Progress report: searching crystals with the antifluorite structure for a chosen Fermi velocity

Among 10 crystals with the antifluorite structure, we want one with a Fermi velocity of 5.987 ×10⁵ m/s, accepting a deviation of up to 0.200 ×10⁵ m/s. The candidates are run one by one with SCAN in GPAW. For each candidate we already know the mean atomic mass, as shown below.

\begin{tabular}{lr}
\hline
candidate & mean atomic mass (u) \\
\hline
In2Pt & 141.6 \\
Mg2Pt & 81.2 \\
Al2Au & 83.6 \\
Al2Pt & 83.0 \\
In2Au & 142.2 \\
Cd2Pt & 140.0 \\
Al2Ru & 51.7 \\
Al2Co & 37.6 \\
Ga2Au & 112.1 \\
Al2Ir & 82.1 \\
\hline
\end{tabular}

Among crystals with the antifluorite structure, a higher mean atomic mass has mostly gone together with a higher Fermi velocity in earlier results. That trend helps decide which candidate to try next. Our first calculation was for Cd2Pt. Its Fermi velocity is 10.917 ×10⁵ m/s. The target lies lower, so we went to a crystal with a lower mean atomic mass: Al2Ru, at 51.7 u, which gives 8.080 ×10⁵ m/s. That is too high, so the next candidate should have a lower mean atomic mass. We chose Al2Co, whose mean atomic mass is 37.6 u, and it gives 5.967 ×10⁵ m/s. This is within the tolerance, so this crystal is the one sought.